At which strain along [110] under uniaxial stress does the volume per atom of K2SnCl6 (Fm-3m) come to 26.10 Å³, within 0.01 Å³? Calculations with PBEsol in SIESTA answer this. Runs are available only at the following settings: -2.25, -1.5, -0.75 and 0 %.

Starting at 0 %, the calculation gives 26.37 Å³.

So far the result is too high. It is known that stretching a crystal usually gives it more volume, which points the search toward −1.5 %. That run gives 26.20 Å³.

A linear estimate based on the last two runs suggests −2.38 %. Since −2.25 % is the nearest setting available, that is where the next run goes. It gives 26.10 Å³.

That is within the tolerance, so the search ends here.